Task: determine the pressure for which the density of Na4MnSN2 (P4/mmm) equals 3.04 g/cm³ to within 0.01 g/cm³, using PBEsol calculations in VASP 6.6.1. We may carry out runs at 0, 1.5, 3, 4.5 and 6 GPa and at no intermediate or additional settings.

A first calculation at 0 GPa yields 2.84 g/cm³. So far the result is too low, and pressure raises the density. This points to 3 GPa, where we obtain 2.98 g/cm³. A straight line through the two latest results meets the target near 4.3 GPa, so the next run is at 4.5 GPa: 3.04 g/cm³. That is close enough to the target, so we stop here.